Which of the crystals of space group I-4m2 that contain phosphorus meets a lattice parameter c target

Question: which of 9 crystals of space group I-4m2 that contain phosphorus has a lattice parameter c of 17.81 Å, within 0.06 Å? The lattice parameter c is calculated for one candidate at a time with WC in GPAW 26.7.0.

The mean atomic mass is already known for each candidate:

| candidate | mean atomic mass (u) |
|---|---|
| Ga2BAsP2 | 48 |
| In2BAsP2 | 63 |
| Ga3As2P | 65 |
| Al3SbP2 | 44 |
| In3AsP2 | 80 |
| AlIn2Sb2P | 89 |
| AlB2AsP2 | 31 |
| Ga3Sb2P | 81 |
| Al2BAsP2 | 34 |

For crystals of space group I-4m2 that contain phosphorus, mean atomic mass and lattice parameter c have mostly risen together in earlier results: a higher mean atomic mass, a larger lattice parameter c. Candidates are picked accordingly. First candidate: Ga3As2P, with a lattice parameter c of 16.82 Å. Being below the target, this result points to a crystal with a higher mean atomic mass. AlIn2Sb2P, whose mean atomic mass is 89 u, gives 18.54 Å. Straight-line estimate: mean atomic mass 79 u. Next: In3AsP2, at 80 u. Result 17.78 Å. That matches the target within tolerance. The search ends with this crystal.